Target minimum direct gap for Zn2Al3GaO8 (Cm): a search over biaxial strain in the (010) plane

Using PBE+D4 in CP2K, I look for the biaxial strain in the (010) plane at which Zn2Al3GaO8 (Cm) reaches a minimum direct gap of 2.62 eV, within 0.01 eV. The geometries come from an earlier relaxation with LDA. Runs are available at -4.5, -3, -1.5 and 0 % and at no other settings.

At −4.5 %, the result is 2.71 eV.

My first run used the setting at one end of the range, and its result came out too high. That leaves only settings on one side, so I ran −3 % next, which gives 2.62 eV. This result lies within the tolerance of the target, and I stop after two runs.